### Choice of biaxial strain in the (0001) plane for a required density in Zn5TeC2 (P-62m)

The density of Zn5TeC2 (P-62m) depends on the biaxial strain in the (0001) plane. Target: 6.216 g/cm³, tolerance 0.020 g/cm³. Each run is a BLYP+D3 calculation in SIESTA 5.4.2. We can run at -3, -2, -1 and 0 % and at no other setting.

Start at 0 %. Result: 5.882 g/cm³. The last result was too low. The next step follows because stretching a crystal usually lowers its density. It is −2 %, which gives 6.103 g/cm³.

By a straight line through the last two results, the target lies at about −3.0 %. Closest setting: −3 %. It gives 6.218 g/cm³. This falls within the tolerance, and the search is done.